Screening crystals that contain silver for a set mean nearest-neighbour distance

We have 10 crystals that contain silver and want one with a mean nearest-neighbour distance of 2.6965 Å, give or take 0.0300 Å. Each candidate gets its own PBEsol calculation in Quantum ESPRESSO.

The search can draw on the mean atomic mass, known for all candidates and listed below.

```
candidate,structure,mean atomic mass (u)
MgGaAgPt,F-43m,99.2
VAg3O4,C2/c,54.8
AgHgTeI,Pmma,140.7
SrAg2Ge2,I4/mmm,89.7
Ni2AgTe4,spinel,105.1
AlCu2Ag,P-3m1,65.5
KAlAgF5,Pmmm,33.6
BaAgAs,P-6m2,106.7
CoCu2Ag,R3m,73.5
NbVAg2O6,Fm-3m,45.6
```

For crystals that contain silver, earlier results link the two properties: where the mean atomic mass is higher, the mean nearest-neighbour distance is mostly larger too. That pattern steers the search.

1. The first candidate is KAlAgF5, and its mean nearest-neighbour distance comes out at 2.0379 Å.
2. The result falls short. The next candidate, MgGaAgPt, has a higher mean atomic mass of 99.2 u and yields 2.7421 Å.
3. The last two results, joined by a straight line, suggest a mean atomic mass of about 95.0 u. Among those left, SrAg2Ge2 (89.7 u) fits best. Its result is 2.7099 Å.

With that, the search finds its crystal and ends.